## Finding the pressure at which HfNbSe4 (P2/m) reaches a given lattice parameter a

We seek the pressure at which HfNbSe4 (P2/m) has a lattice parameter a of 5.988 Å. A deviation of 0.010 Å is accepted. The lattice parameter a is calculated with PBE+D3(BJ), using VASP. Runs are possible at 0, 1, 2, 3 and 4 GPa, and at no other setting.

The search starts at 0 GPa, which gives 6.060 Å. The current value is too high. We recall that pressure usually shortens the lattice parameters. This points to 2 GPa as the next setting, and the calculation gives 5.925 Å. A linear estimate from the last two results points to about 1.1 GPa. We take the closest setting, 1 GPa, and obtain 5.984 Å. The result is close enough to 5.988 Å. The search is complete after three runs.